Which biaxial strain in the (11-20) plane puts the band gap of SiC (wurtzite) where we want it

We want the biaxial strain in the (11-20) plane at which SiC (wurtzite) has a band gap of 3.144 eV, give or take 0.008 eV. The runs below use HSE06 in PySCF 2.15.1. Before these calculations, the structures had been relaxed with a different method, r2SCAN. Only the following settings are available for the runs: 0, +0.8, +1.6 and +2.4 %.

At 0 % the result is 3.297 eV. Too high on the first try, and that try was already at one end of the range. So the remaining candidates all lie on one side, and the next run uses +0.8 %, giving 3.239 eV. A linear estimate from the last two runs says about +2.11 %. So the next run is at +2.4 %, the nearest available, giving 3.140 eV. The result is within the tolerance around the target, which ends the search after three runs.